Which of 10 point defects in crystals that contain germanium has a maximum gap near the Fermi level of 0.5 eV, within 0.1 eV? The maximum gap near the Fermi level is calculated for one candidate at a time with r2SCAN+rVV10 in the unnamed plane-wave code. The following table gives the distance to the site's neighbours of the candidates. The values come from earlier calculations.

```
candidate     crystal structure                                              defect  mean distance to neighbours (Å)
Mg2GeO4                  spinel                          Ag-doped, cell of 56 atoms                             2.22
BaSr2MgGe2O8              P-3m1                           N-doped, cell of 28 atoms                             1.79
GeSe                       Pnma                          Cd-doped, cell of 32 atoms                             2.65
ZnGeP2                    I-42d                          Si-doped, cell of 32 atoms                             2.37
GeBi2Te4                   R-3m                                              25% Hg                             3.20
CdGeP2                    I-42d                          As-doped, cell of 32 atoms                             2.41
Ge2SnPbSe4                   Pm  6.25% Cl, +2.25% biaxial strain in the (001) plane                             3.00
In2SiGeO7                    Cm                          Sb-doped, cell of 44 atoms                             1.91
Ge3I5Br                    P3m1                                            16.7% In                             3.09
ZnAg2GeTe4                  I-4                          Ga-doped, cell of 32 atoms                             2.62
```

Among point defects in crystals that contain germanium, a larger distance to the site's neighbours has in earlier results mostly gone together with a smaller maximum gap near the Fermi level. The search draws on this tendency. The search starts with Cd-doped GeSe. The result is 0.9 eV. Too high a result points to a crystal with a larger distance to the site's neighbours. The choice is Ge2SnPbSe4 with 6.25% Cl, with 3.00 Å. It yields 1.0 eV. For Ge2SnPbSe4 with 6.25% Cl, the value moved the wrong way. So the distance to the site's neighbours does not decide the matter alone. The search proceeds. Since the value is too high, the next candidate should have a larger distance to the site's neighbours. For GeBi2Te4 with 25% Hg (3.20 Å), the result is 0.5 eV. The tolerance is satisfied. The search ends with this crystal.